Tuning the density of In2AsP (R3m) by biaxial strain in the (10-10) plane

To find the biaxial strain in the (10-10) plane at which the density of In2AsP (R3m) comes to 5.30 g/cm³ within 0.01 g/cm³, we ran PET-OMAD-S calculations in UPET 0.3.1. Runs were only possible at -1.5, 0, +1.5 and +3 %.

We started at +3 %, which gave 5.01 g/cm³.

Because stretching a crystal usually lowers its density and the last result was too low, the next setting followed directly: +1.5 %. Its run gave 5.10 g/cm³.

Drawing a straight line through the last two results put the target near -1.8 %. The closest setting we could use was -1.5 %. It gave 5.30 g/cm³.

The value was within the tolerance, so we stopped after three runs.

Below, the runs described so far are listed in the order they were carried out.

```
strain (%)  density (g/cm³)
3                      5.01
1.5                    5.10
-1.5                   5.30
```